**Finding the biaxial strain in the (001) plane that gives ZrSi2O6 (C222) its wanted band gap**

For ZrSi2O6 (C222), we search for the biaxial strain in the (001) plane that yields a band gap of 4.97 eV within 0.02 eV, running PBEsol calculations in GPAW. A prior relaxation with PBE supplies the crystal structures for these calculations. We restrict the runs to 0, +1.5, +3 and +4.5 %, and no intermediate settings are computed.

At +3 %, the first calculation yields 4.84 eV. The value lies below the target. One run alone does not reveal the direction, so we try +1.5 % next and obtain 4.94 eV. Still short of the target after a step in the right direction, the search proceeds to 0 % and finds 4.98 eV. This meets the target of 4.97 eV within the tolerance, so no further runs are needed. The runs, interpolated, give exactly 4.97 eV at about +0.38 %.